Calculations with r2SCAN in GPAW are used to determine the pressure at which Ni4GeSn (P-6m2) attains a lattice parameter a of 4.100 Å, to within 0.003 Å. It should be kept in mind that the available settings are restricted to 0, 2.5, 5 and 7.5 GPa, and no calculation can be performed between or beyond them.

A first calculation at 7.5 GPa yields 4.076 Å.

It is known that pressure usually shortens the lattice parameters. With the current value too low, this fixes the side on which the search must continue, and the run with 5 GPa returned 4.091 Å.

Taking the last two results as lying on a straight line gives an estimate of about 3.5 GPa for the target. The closest setting available is 2.5 GPa, where the calculation gives 4.106 Å.

Between 2.5 GPa and 5 GPa there is no further setting to try, and neither of them brings the result within the tolerance of the target. The closest approach is that of 2.5 GPa, which gives 4.106 Å. If the result varied linearly between the two, it would reach 4.100 Å at about 3.5 GPa.

For reference, the table below lists every run discussed so far, arranged in the sequence in which each was made.

| pressure (GPa) | a (Å) |
|---|---|
| 7.5 | 4.076 |
| 5 | 4.091 |
| 2.5 | 4.106 |